**On the choice of biaxial strain in the (010) plane for a specified in-plane stress in TiWO4 (Cmmm)**

For TiWO4 (Cmmm), the biaxial strain in the (010) plane is sought at which the in-plane stress equals 5.18 GPa within a tolerance of 1.00 GPa. The calculations use PBE in the unnamed plane-wave code. At settings other than -2, -1, +1 and +2 %, no runs could be done.

At +2 %, the first calculation yields 10.73 GPa. It is known that more stretching needs more tensile stress. With the current value too high, the search therefore moves to −1 %, where the result is −6.39 GPa.

A straight line fitted through the two latest points meets the target near +1.0 %. The closest setting available, +1 %, yields 5.69 GPa. This lies within the tolerance, and the search ends after three runs.